A search over pressure for a chosen lattice parameter a of Ni3Sn (Fm-3m)

To find the pressure at which Ni3Sn (Fm-3m) had a lattice parameter a of 5.7954 Å, within 0.0070 Å, a series of r2SCAN calculations was run in VASP 6.6.1. Runs were possible at 0, 4, 8 and 16 GPa and at no intermediate or further settings.

The first run, at 0 GPa, gave 5.8690 Å. The result up to this point had been too high. As pressure usually shortens the lattice parameters, 4 GPa lay on the side that should correct this, and it gave 5.8288 Å. A straight line through the last two runs reached the target at about 7.3 GPa. The nearest available setting was 8 GPa, which gave 5.7923 Å. This met the target within the tolerance, which concluded the search.

For reference, the runs were gathered in the following table in chronological order.

| pressure (GPa) | a (Å) |
|---|---|
| 0 | 5.8690 |
| 4 | 5.8288 |
| 8 | 5.7923 |